# Finding a desired substitution energy among germanium-doped crystals

We look among 13 germanium-doped crystals for one with a substitution energy of 3.40 eV, within 0.10 eV. The substitution energy is calculated for one candidate at a time, with PET-OMAD-S in UPET. The change in volume per atom of the candidates, from earlier calculations, is listed below.

```
candidate,crystal structure,defect,change in volume (%)
LiBC,P6_3/mmc,"Ge-doped, cell of 54 atoms",3.6
ScAlN2,C2/m,"Ge-doped, cell of 24 atoms",1.1
Al2Ga3SbAs4,R3m,"Ge-doped, cell of 30 atoms",0.3
Ta3Al5,P4/mmm,"Ge-doped, cell of 32 atoms",-0.1
Nb5Si3,P6_3/mcm,"Ge-doped, cell of 32 atoms",0.3
Ga3Sb2As,P3m1,"Ge-doped, +3% biaxial strain in the (0001) plane, cell of 24 atoms",-1.0
Al3NiCu,P3m1,"Ge-doped, cell of 30 atoms",0.1
TaAl5CuMo,P4/mmm,"Ge-doped, cell of 32 atoms",-0.2
TaSiAs,P4/nmm,"Ge-doped, cell of 24 atoms",0.6
MoN,P6_3mc,"Ge-doped, cell of 32 atoms",0.9
Sc3InN4,R-3m,"Ge-doped, cell of 32 atoms",-1.9
Ta6AlSiC4,P-6m2,"Ge-doped, cell of 48 atoms",0.2
GaPd5As,P4/mmm,"Ge-doped, cell of 28 atoms",0.1
```

Among germanium-doped crystals, those with a larger change in volume per atom mostly have a higher substitution energy, according to earlier results. The search uses this trend.

1. A first calculation, for Ge-doped Nb5Si3, gives 0.40 eV.
2. Below the target, the search moves to a larger change in volume per atom and takes Ge-doped ScAlN2 (1.1 %). This gives 3.39 eV.

This crystal matches the target of 3.40 eV. No further candidates are needed.